Which biaxial strain in the (001) plane gives Ge5Sn3C2 (Imm2) the wanted mean nearest-neighbour distance

The task for Ge5Sn3C2 (Imm2) is to find the biaxial strain in the (001) plane that brings its mean nearest-neighbour distance to 2.3297 Å, within 0.0020 Å, using MACE-MPA-0 calculations in MACE. Only -3, -1.5, 0, +1.5 and +3 % are available as settings for the runs.

A first run is made at +3 % and gives 2.3408 Å. Because stretching a crystal usually moves its atoms apart, a value that is too high means stepping toward 0 %. Result: 2.3200 Å.

Fitting a straight line to the last pair of runs points to about +1.4 %. At +1.5 %, the nearest setting on offer, the result is 2.3297 Å. That is within tolerance, so the search stops here.

For reference, here are the runs above in the sequence they were carried out.

| strain (%) | mean nearest-neighbour distance (Å) |
|---|---|
| 3 | 2.3408 |
| 0 | 2.3200 |
| 1.5 | 2.3297 |